**Looking among crystals that contain strontium for a set Young's modulus**

Which of 12 crystals that contain strontium has a Young's modulus of 266.3 GPa, to within 8.0 GPa? The Young's modulus is calculated with MACE-MPA-0 in MACE 0.3.16, one candidate at a time. The mean nearest-neighbour distance of every candidate is already known from earlier calculations. The values are these.

```json
[
  {"candidate": "BaSr2Ca3Hg4", "structure": "Pm", "mean nearest-neighbour distance (Å)": 3.3188},
  {"candidate": "BaSrCu2Ge6", "structure": "Amm2", "mean nearest-neighbour distance (Å)": 2.6980},
  {"candidate": "Sr2HgBi2", "structure": "Ibam", "mean nearest-neighbour distance (Å)": 3.1649},
  {"candidate": "Ba2SrO3", "structure": "Cmcm", "mean nearest-neighbour distance (Å)": 2.6712},
  {"candidate": "Sr3Ru2SnO9", "structure": "P4/mmm", "mean nearest-neighbour distance (Å)": 2.1671},
  {"candidate": "Sr4SeS3", "structure": "Pm-3m", "mean nearest-neighbour distance (Å)": 3.0630},
  {"candidate": "Sr4Pd8BiSbAs4P2", "structure": "I4mm", "mean nearest-neighbour distance (Å)": 2.7048},
  {"candidate": "KSrTaNbO6", "structure": "F-43m", "mean nearest-neighbour distance (Å)": 2.1885},
  {"candidate": "Sr2Li2Mg2O5", "structure": "P-3m1", "mean nearest-neighbour distance (Å)": 2.2376},
  {"candidate": "Sr2TiPbO6", "structure": "Fm-3m", "mean nearest-neighbour distance (Å)": 2.1690},
  {"candidate": "BaSrOsO4", "structure": "I4mm", "mean nearest-neighbour distance (Å)": 2.1789},
  {"candidate": "SrEuTi2O6", "structure": "P4/mmm", "mean nearest-neighbour distance (Å)": 2.1321}
]
```

Earlier results suggest a rule for crystals that contain strontium. Those with a larger mean nearest-neighbour distance mostly show a lower Young's modulus, and the next candidate is picked accordingly.

The search starts with Sr3Ru2SnO9, whose Young's modulus comes out at 180.3 GPa. The result falls short. Choosing a smaller mean nearest-neighbour distance leads to SrEuTi2O6 (2.1321 Å), which gives 262.8 GPa. This crystal is the one sought. The search is complete after two runs.